Finding the biaxial strain in the (0001) plane at which Li3Ni3TeO8 (R-3m) attains a target volume per atom

I searched for the biaxial strain in the (0001) plane at which the calculated volume per atom of Li3Ni3TeO8 (R-3m) equals 9.904 Å³ within 0.020 Å³. All runs used SevenNet-0 in SevenNet. I could run the calculations only at the following settings: -2.4, -1.6, -0.8 and 0 %.

The first run, at 0 %, gave 10.272 Å³. It is known that stretching a crystal usually gives it more volume. Because the current value was too high, this pointed to -0.8 % as the next setting, and the run there gave 10.154 Å³.

From a straight line through the previous two runs, I estimated about -2.49 %. The nearest setting available was -2.4 %, where the value came out as 9.914 Å³. This falls within the tolerance, and the search was complete.

The runs described above are listed below in the order in which I carried them out.

| strain (%) | volume per atom (Å³) |
|---|---|
| 0 | 10.272 |
| -0.8 | 10.154 |
| -2.4 | 9.914 |